## Biaxial strain in the (100) plane and the density of SnO2 (rutile)

We seek the biaxial strain in the (100) plane that brings the density of SnO2 (rutile) to 6.57 g/cm³, within 0.01 g/cm³, using SevenNet-l3i5 calculations in SevenNet. Restriction: the setting is limited to -1, 0, +1 and +2 %.

Run 1 (0 %): 6.62 g/cm³. The value is too high. Given that stretching a crystal usually lowers its density, the appropriate next setting is +1 %. The run with +1 % gives 6.57 g/cm³. This is within the tolerance, and the search ends.